Screening crystals of space group P4/nmm that contain germanium for a target maximum atomic spin moment

Task: among 8 crystals of space group P4/nmm that contain germanium, locate one whose maximum atomic spin moment lies within 0.20 μB of 6.71 μB. Each candidate gets its own PBE+U calculation in VASP.

Earlier calculations give the volume per atom for each candidate, listed in the table below.

\begin{tabular}{lr}
\hline
candidate & volume per atom (Å³) \\
\hline
Na2MnGeO5 & 12.8 \\
Mn2CdGeO5 & 13.2 \\
MnCd2GeO5 & 13.8 \\
CdCo2GeO5 & 12.3 \\
CrAg2GeO5 & 13.6 \\
EuAu3Ge & 22.6 \\
Ni3GeO5 & 11.2 \\
EuNi2GeSb & 19.0 \\
\hline
\end{tabular}

Among crystals of space group P4/nmm that contain germanium, a larger volume per atom mostly goes with a larger maximum atomic spin moment, according to earlier results. The search uses this to pick candidates.

First candidate: CrAg2GeO5. Its maximum atomic spin moment comes out at 2.74 μB. Below target, so a larger volume per atom is next: EuAu3Ge (22.6 Å³) gives 6.74 μB. That matches 6.71 μB, and the search ends with this crystal after two runs.